## Setting the volume per atom of RbTiCuN2 (P-4m2) by strain along [100] under uniaxial stress

This memo records a search for the strain along [100] under uniaxial stress at which RbTiCuN2 (P-4m2) has a volume per atom of 16.135 Å³, within 0.020 Å³, using PBEsol in VASP. The accessible settings are limited to -3, -1.5, 0, +1.5 and +3 %.

The search starts at +3 %, which gives 16.605 Å³. Status: too high. Because stretching a crystal usually gives it more volume, the search moves to +1.5 %, which yields 16.488 Å³. A straight line through the last two runs reaches the target at about −3.0 %. The nearest available setting is −3 %, which gives 16.143 Å³. This is within tolerance of the target, and the search ends.

Runs described above, in the order in which they were made:

| strain (%) | volume per atom (Å³) |
|---|---|
| 3 | 16.605 |
| 1.5 | 16.488 |
| −3 | 16.143 |